Which of 12 crystals that contain boron has an elastic constant C33 of 341.49 GPa, within 20.00 GPa? The elastic constant C33 is calculated for one candidate at a time with PET-OMat-S in UPET.

Earlier calculations provide the formation energy for every candidate, as shown below.

| candidate | formation energy (eV/atom) |
|---|---|
| VMoB4 (P-6m2) | −0.52 |
| Ir5B4 (P6_3/mmc) | −0.17 |
| TaWB4 (P-6m2) | −0.46 |
| Al2InBAs4 (P3m1) | −0.09 |
| Hf6SiSnB (P-6) | −0.46 |
| In5BN6 (P31m) | −0.01 |
| GaBAsN (R3m) | −0.27 |
| TiB2 (P6/mmm) | −1.04 |
| AlGaBAs3 (P3m1) | −0.08 |
| Ta2NbB2 (P4/mbm) | −0.65 |
| Ga2B2PN3 (P3m1) | −0.37 |
| GaB2Sb2As (P3m1) | 0.33 |

Earlier results for crystals that contain boron show that those with a higher formation energy mostly have a lower elastic constant C33, which guides the choice of candidates. The first calculation, of Ta2NbB2, yields 430.24 GPa. To lower the result, TaWB4, with a higher formation energy of −0.46 eV/atom, is calculated next: 570.23 GPa. Contrary to the rule of thumb, TaWB4 departs further from the target, showing that formation energy does not decide alone. To lower the result, In5BN6, with a higher formation energy of −0.01 eV/atom, is calculated next: 252.23 GPa. The last two results, joined by a straight line, point to a formation energy near −0.14 eV/atom. Among those left, Ir5B4 at −0.17 eV/atom is closest, and it gives 340.32 GPa. It is thus the crystal sought, found after four runs.